At which strain along [111] under uniaxial stress does the density of GaN (rock salt) come to 7.191 g/cm³, within 0.006 g/cm³? I tried to answer this with PBE calculations in the unnamed plane-wave code. Only the following settings could be computed: -0.8, 0, +0.8 and +1.6 %.

I began with 0 %, which gives 7.152 g/cm³. So far the value was too low. It is well established that stretching a crystal usually lowers its density, so the next setting to try was −0.8 %, and it gave 7.194 g/cm³. This is within the tolerance, so the search is over.